**Finding the biaxial strain in the (001) plane at which Cu3Ag3Sn2 (Pm) attains a chosen volume per atom**

At what biaxial strain in the (001) plane does Cu3Ag3Sn2 (Pm) reach a volume per atom of 16.64 Å³, within 0.04 Å³? I addressed this with a series of PBEsol calculations in VASP. Calculations can be carried out only at the following settings: -3, -1.5, 0, +1.5 and +3 %.

I began at 0 % and obtained 16.08 Å³. The value obtained so far was too low. Since stretching a crystal usually gives it more volume, I chose +1.5 % as the next setting, which gave 16.35 Å³.

A linear estimate from the last two runs places the target near +3.1 %. I therefore ran at +3 %, the closest setting available, and obtained 16.65 Å³. This lies within the tolerance around the target of 16.64 Å³, so I ended the search after three runs.